This search looks for a crystal among 15 bromine-doped crystals that contain sulfur whose substitution energy comes to 0.481 eV, to within 0.050 eV. Each is calculated in turn with MACE-MPA-0+D3(BJ) in MACE.

Earlier calculations supply distance to the site's neighbours for all candidates, listed below.

```
candidate   crystal structure                                                              defect  mean distance to neighbours (Å)
GaInSeS                  P3m1                                          Br-doped, cell of 32 atoms                           2.7946
MoTeS                   P-3m1                                          Br-doped, cell of 24 atoms                           2.6718
Bi2S3                       –                                   Br-doped, sheet, cell of 30 atoms                           3.1346
ZnHgS2                     Cm                                          Br-doped, cell of 36 atoms                           2.8013
Zr2HfSeS5                P3m1                                          Br-doped, cell of 36 atoms                           2.7996
BiSbTe2S                  R3m                                          Br-doped, cell of 35 atoms                           3.1309
SiSeS                    Pban                                          Br-doped, cell of 48 atoms                           2.4229
Sn2SeS3                  P3m1                                          Br-doped, cell of 24 atoms                           2.8958
WMoSe3S                  P3m1                                          Br-doped, cell of 24 atoms                           2.6288
Ga2In2Se3S               P3m1                                          Br-doped, cell of 32 atoms                           2.6407
Cd3SeS2                  Imm2                                          Br-doped, cell of 30 atoms                           2.8647
HfS2                CdI2 type  Br-doped, −3% biaxial strain in the (0001) plane, cell of 27 atoms                           2.7491
WMoSe2S2                P-6m2                                          Br-doped, cell of 24 atoms                           2.5909
PtSn2S6                  C2/m                                          Br-doped, cell of 27 atoms                           2.7681
Ga4Se3S                  P3m1                                          Br-doped, cell of 32 atoms                           2.5980
```

Among bromine-doped crystals that contain sulfur, earlier results link a larger distance to the site's neighbours to a lower substitution energy in most cases. The search uses this to pick the next candidate.

Starting with Br-doped ZnHgS2, the substitution energy comes out as -0.116 eV. Result too low. Next candidate Br-doped WMoSe2S2, distance to the site's neighbours 2.5909 Å, smaller than before. Result 0.900 eV. The last two points, joined by a straight line, reach the target at distance to the site's neighbours ≈ 2.6777 Å. Next Br-doped MoTeS (2.6718 Å): 0.514 eV. Match found after three runs: this is the crystal that was sought.